## Picking a crystal by its formation energy among crystals of space group Pmn2_1 that contain boron

Which of these 12 crystals of space group Pmn2_1 that contain boron has a formation energy of -0.3202 eV/atom, within 0.0200 eV/atom? We calculate the formation energy one candidate at a time with MACE-MPA-0 in MACE 0.3.16.

We already have the volume per atom for all candidates from earlier calculations. Here they are.

```json
[
  {"candidate": "CaMgB8", "volume per atom (Å³)": 9.36},
  {"candidate": "BaMgB8", "volume per atom (Å³)": 10.79},
  {"candidate": "MnFeB2", "volume per atom (Å³)": 7.81},
  {"candidate": "SrMgB8", "volume per atom (Å³)": 9.96},
  {"candidate": "Mn2GaB", "volume per atom (Å³)": 11.28},
  {"candidate": "Mn2GeB", "volume per atom (Å³)": 11.19},
  {"candidate": "FeNiB2", "volume per atom (Å³)": 7.91},
  {"candidate": "MnCoB2", "volume per atom (Å³)": 7.72},
  {"candidate": "InBAsP", "volume per atom (Å³)": 19.61},
  {"candidate": "Mn2AlB", "volume per atom (Å³)": 10.92},
  {"candidate": "CoNiB2", "volume per atom (Å³)": 7.87},
  {"candidate": "GaBAsN", "volume per atom (Å³)": 13.31}
]
```

In earlier results for crystals of space group Pmn2_1 that contain boron, the formation energy was mostly higher where the volume per atom was larger. This tells us which candidate to try next.

The first calculation, for FeNiB2, gives a formation energy of -0.2899 eV/atom.

That is too high, so the next pick has a smaller volume per atom: MnCoB2, at 7.72 Å³. It gives -0.4330 eV/atom.

Too low. We move to a larger volume per atom and take CoNiB2, with 7.87 Å³, which gives -0.3085 eV/atom.

This is the crystal we were after, found after three runs.